This section looks for the biaxial strain in the (001) plane that brings the density of NaZnAs (P4/nmm) to 4.483 g/cm³ within 0.007 g/cm³. Each run is a PBEsol calculation in VASP 6.6.1. You can pick from 0, +0.75, +1.5 and +2.25 %, and no other settings are possible for the runs.

At 0 %, our first calculation gives 4.529 g/cm³.

A value that is too high has to be corrected, and because stretching a crystal usually lowers its density, the correction means going to +0.75 %. That run gives 4.484 g/cm³.

The result lies within the tolerance, which completes the search.